Calculations with PBEsol, run in VASP, are used to find the biaxial strain in the (111) plane at which AlNi (CsCl type) has a volume per atom of 11.51 Å³ to within 0.03 Å³. The available settings are limited to -1.6, -0.8, 0, +0.8 and +1.6 %.

Starting at 0 % gives 11.73 Å³. -0.8 % is chosen next because the value is too high and stretching a crystal usually gives it more volume. It gives 11.59 Å³. A straight line through the last two runs reaches the target at about -1.26 %. The nearest available setting is -1.6 %, which gives 11.46 Å³. Neither -1.6 % nor -0.8 %, adjacent among the available settings, lands within the tolerance of the target value, though 11.51 Å³ lies between their results. Closest: -1.6 %, giving 11.46 Å³. Interpolating linearly gives roughly -1.29 %.